**The volume per atom of crystals of three elements and a search for a set value**

Goal: a volume per atom of 28.224 Å³, within 0.700 Å³, among 11 crystals of three elements. Candidates are calculated singly with PBE in GPAW 26.7.0. For all candidates, the mean atomic mass is known in advance:

| candidate | mean atomic mass (u) |
|---|---|
| Sn3Sb2As (Immm) | 112.43 |
| AlNi2Si (P4/mmm) | 43.11 |
| Zn2CdO3 (P3m1) | 48.53 |
| Sc3HfN4 (Pm-3m) | 46.17 |
| Zn3Al2Pd3 (Pmm2) | 71.17 |
| TiIrSi2 (P4/mmm) | 74.06 |
| CsAgO (I4/mmm) | 85.59 |
| CaZrP2 (R-3m) | 48.31 |
| ZrHfC (R3m) | 93.91 |
| Cs2SnBr6 (Fm-3m) | 95.99 |
| Ag2BrF (R-3m) | 78.66 |

Guide for the search: in earlier results for crystals of three elements, a higher mean atomic mass mostly came with a larger volume per atom.

1. The calculation for Ag2BrF, the first candidate, gives 19.485 Å³.
2. Too low, so we move to a higher mean atomic mass. For Cs2SnBr6, with 95.99 u, the result is 39.508 Å³.
3. A straight line through the last two points reaches the target at a mean atomic mass near 86.22 u. Closest among the rest is CsAgO, with 85.59 u, giving 28.528 Å³.

The match is within the tolerance, so the search over crystals is complete.